**Locating a crystal with a given electron affinity among films with (010) faces that contain arsenic**

Here the search runs over 14 films with (010) faces that contain arsenic, seeking an electron affinity of 5.077 eV within 0.040 eV. We compute one candidate at a time, with PBE in CP2K.

The band gap of each candidate is known from earlier calculations and is listed below.

| candidate | crystal structure | film | band gap (eV) |
|---|---|---|---|
| Al4SbAs3(010) | Cm | 6.2 Å | 0.221 |
| AlIn4As5(010) | Cm | 6.5 Å | 0.511 |
| AlGaInAs3(010) | Imm2 | 4.2 Å | 1.351 |
| ZnSnAsP(010) | Cc | 12.3 Å | 0.581 |
| AlGa2AsPN(010) | – | 7 Å, As at the surface | 1.742 |
| Al2GaSbAs2(010) | Cm | 8.4 Å | 1.041 |
| AlGa2AsP2(010) | – | 12 Å, As at the surface | 1.127 |
| In4As2PN(010) | Cm | 10.3 Å | 0.493 |
| In3SbAsP(010) | Imm2 | 4.4 Å | 0.959 |
| MgSiAs2(010) | Pna2_1 | 12.6 Å | 1.415 |
| Al3AsP2(010) | Imm2 | 11.8 Å | 1.091 |
| AlGa4As5(010) | Cm | 4.1 Å | 1.660 |
| AlGa2SbAs2(010) | Imm2 | 18.8 Å | 0.584 |
| In3Sb2As(010) | Imm2 | 6.8 Å | 0.430 |

For films with (010) faces that contain arsenic, previous results suggest that the electron affinity is mostly smaller where the band gap is larger. The choice is guided by this.

Our first choice is AlGa2SbAs2(010). Its electron affinity is 3.997 eV. To bring the value up, we pick Al4SbAs3(010), whose band gap of 0.221 eV is smaller. This yields 5.085 eV. This is the crystal we were looking for, and the search ends here.